# Finding the pressure that gives Ni3Cu4 (I4/mmm) a chosen lattice parameter c

This example asks at which pressure the lattice parameter c of Ni3Cu4 (I4/mmm) equals 25.12 Å, to within 0.04 Å. We answer it by calculations in LAMMPS 22 Jul 2025 with EAM. Calculations are available only at the following settings: 0, 4, 8, 12 and 16 GPa.

The search begins at 8 GPa, where the result is 25.02 Å. The value so far is too low. Since pressure usually shortens the lattice parameters, the next setting should lie on the side this indicates, so we try 0 GPa. It gives 25.40 Å. The target lies between the results at 0 GPa and 8 GPa, so the next run is at 4 GPa, between the two. It gives 25.20 Å. The search ends without a matching setting. Between 4 GPa and 8 GPa, which lie next to each other, the result passes through 25.12 Å, but neither of them comes within the tolerance. Of the two, 4 GPa is closer, with 25.20 Å. Interpolating linearly, the target would be reached at about 5.8 GPa.

The following table gathers every run from this section, in the order in which it was performed.

```
pressure (GPa)  c (Å)
8               25.02
0               25.40
4               25.20
```